We look for a band gap of 1.62 eV, within 0.20 eV, among 12 crystals that contain oxygen. Each candidate gets its own LDA calculation in ABINIT. The crystal structures were relaxed beforehand with r2SCAN. For guidance, here is the known mean atomic mass of each candidate:

| candidate | mean atomic mass (u) |
|---|---|
| SiO2 (Cc) | 20.03 |
| KGaSeO (Pmm2) | 50.95 |
| SiO2 (P6_3/mmc) | 20.03 |
| ScNb2AlO8 (C222) | 32.15 |
| ZrO2 (P4_2/nmc) | 41.07 |
| CaTi2PbO6 (P4mm) | 43.90 |
| TaNbW2S5O3 (Cm) | 70.82 |
| Li3ClO (Pm-3m) | 14.45 |
| SrSnO3 (cubic perovskite) | 50.87 |
| KClO3 (R3m) | 24.51 |
| MoO3 (P4/nmm) | 35.99 |
| Rb4SiO4 (P-1) | 48.22 |

Among crystals that contain oxygen, those with a higher mean atomic mass mostly have a smaller band gap. We use this trend to choose the next candidate. First comes KClO3. The calculated band gap is 4.93 eV. Above target. We move to a higher mean atomic mass and calculate KGaSeO, at 50.95 u. This gives 0.00 eV. A straight line through the last two results puts the target at a mean atomic mass of about 42.26 u. Of the remaining candidates, ZrO2 comes nearest, at 41.07 u. It gives 3.96 eV. A linear estimate from the last two results points to a mean atomic mass of about 46.91 u. The closest candidate left is Rb4SiO4, with 48.22 u. Its result is 2.45 eV. By a linear estimate, the target corresponds to a mean atomic mass of about 52.15 u. Among those left, SrSnO3 (50.87 u) is closest. The calculation gives 1.19 eV. The range from 48.22 u to 50.87 u is where the wanted mean atomic mass should lie. That range follows from the results so far and the rule that guided the search. It contains no untried candidate. The closest result was 1.19 eV, for SrSnO3. The search ends here without a match.